The share of Zn replaced by Mg is sought at which the lattice parameter c of Zn4CdTe5 (Cm) reaches 18.339 Å, within 0.030 Å. This is answered by calculations with PET-OMat-S in UPET 0.3.1. Available settings: 0, 37.5, 50, 75 and 100 %. No other settings can be run.

The starting point is 50 %. There, 18.694 Å is found. Too high a value is obtained. One run does not show the direction. A second run is therefore made at 75 %, with 18.884 Å. The last two runs are joined by a straight line. It meets the target at about 3 %. At 0 %, the nearest setting, 18.335 Å is found. This is within the tolerance, and the search ends.